**KNiF3 (cubic perovskite): finding the share of Ni replaced by Mg that gives the wanted volume per atom**

At which share of Ni replaced by Mg does the volume per atom of KNiF3 (cubic perovskite) come to 12.733 Å³, within 0.003 Å³? We run PBEsol calculations in GPAW to find out. We restrict the search to 0, 25, 50, 75 and 100 %, since the setup allows runs at these settings only.

We start at 50 % and get 12.754 Å³. Since the value is too high and one point gives no direction, we make a second run at 100 %. It yields 12.723 Å³. By a linear estimate, the target lies at about 84 %. The run at 75 %, the nearest available setting, gives 12.731 Å³. This lies within the tolerance, and the search closes after three runs.